BAs (zinc blende): choice of thickness of a film with (110) faces for a target mean nearest-neighbour distance

This entry looks for the thickness of a film with (110) faces at which BAs (zinc blende) has a mean nearest-neighbour distance of 2.0329 Å, within 0.0020 Å. The runs use LDA in CP2K. Runs are available only at 6.8, 11.8, 16.9 and 22 Å.

The first run, at 16.9 Å, gives 2.0292 Å. This falls short of the target. To learn which way the value moves, the next run is at 11.8 Å. The result is 2.0217 Å. The last change took the value further from the target. The next setting is 22 Å, in the other direction. It gives 2.0336 Å. The result of 2.0336 Å at 22 Å meets the target of 2.0329 Å. In total the search needed three runs.

The table below lists every run in chronological order.

```
thickness (Å)  mean nearest-neighbour distance (Å)
16.9                                        2.0292
11.8                                        2.0217
22                                          2.0336
```